For LiCu2Si (Heusler), the shear modulus is to be brought to 89.7 GPa, within 1.0 GPa, by choice of pressure. Each run is a calculation with PBEsol in VASP 6.6.1. Only the following settings are available for calculation: 0, 5, 10, 15 and 20 GPa.

Starting at 0 GPa gives 61.9 GPa.

The first run used a setting at one end of the range, and its value was too low. Only settings on one side remain, so the next run uses 10 GPa. It gives 76.8 GPa.

A straight line through the last two runs reaches the target at about 18.7 GPa. The nearest available setting is 20 GPa, which gives 89.1 GPa.

The result lies within the tolerance, and the search stops here, after three runs.